Among 12 crystals of space group R-3m that contain nitrogen, we look for one with a density of 5.4 g/cm³, to within 0.3 g/cm³. Candidates are calculated one after another with PET-OMat-S in UPET.

The table below gives the known mean atomic mass of each candidate.

```
candidate  mean atomic mass (u)
In2SN                     68.93
Zr2CN                     52.12
YSc2In2N5                 47.85
Ba2N                      96.22
Ca2N                      31.39
YAlN2                     35.98
Hf3Mo2N5                  79.74
CdCN2                     38.11
Ti4VN5                    31.24
InBN2                     38.41
Hf3Ti2N5                  70.12
Hf2CN                     95.75
```

For crystals of space group R-3m that contain nitrogen, earlier results indicate that the density is mostly higher where the mean atomic mass is higher. The choice of candidates follows this trend.

We start with YSc2In2N5. The result is 6.2 g/cm³. Too high, so a lower mean atomic mass is chosen: InBN2, at 38.41 u. Result: 7.0 g/cm³. The rule of thumb fails for InBN2, whose result moved away from the target. So the mean atomic mass is not sufficient as a guide, and the search proceeds. Since the value exceeds the target, we move to a lower mean atomic mass and take Ti4VN5, whose mean atomic mass is 31.24 u. The result is 5.5 g/cm³. The result is within the tolerance, so this is the crystal that was looked for.